## A screen of crystals of three elements by transverse speed of sound

The aim is to find, among 16 crystals of three elements, a crystal whose transverse speed of sound is 1.73 km/s to within 0.10 km/s. Candidates were calculated one after another using MACE-MPA-0 in MACE. Earlier calculations provide the mean nearest-neighbour distance for every candidate, as given in the following table.

| candidate | structure | mean nearest-neighbour distance (Å) |
|---|---|---|
| FeNi2Rh | Pmm2 | 2.54 |
| Sr4Te3S | Pm-3m | 3.29 |
| La4InTe3 | I4/mmm | 3.25 |
| NbGe2Sn | P-4m2 | 2.59 |
| Ti2CuRu | P4/mmm | 2.66 |
| ThInIr | P-62m | 2.91 |
| Hf2AlC | Imm2 | 2.28 |
| Al2CuIr | P4/mmm | 2.58 |
| VCdN2 | R-3m | 2.15 |
| FeCo2Pt | Pmmm | 2.51 |
| WMoN2 | P6_3/mmc | 2.16 |
| Mg3Zn4O7 | R3m | 2.00 |
| LaCo4Ni | Cmmm | 2.50 |
| In5Cu6Ag | P3m1 | 2.66 |
| CoIrRu | P3m1 | 2.59 |
| Ba3Zr2Te7 | I4/mmm | 3.03 |

Among crystals of three elements, a larger mean nearest-neighbour distance has in earlier results mostly gone together with a lower transverse speed of sound, and the search makes use of this. For FeCo2Pt, the first candidate, the calculated transverse speed of sound is 2.46 km/s. The next candidate is ThInIr, selected for its larger mean nearest-neighbour distance of 2.91 Å, since the previous value was too high. Its result is 1.73 km/s. Since the value is within the tolerance, this crystal is identified as the one sought, and no further candidates need to be examined.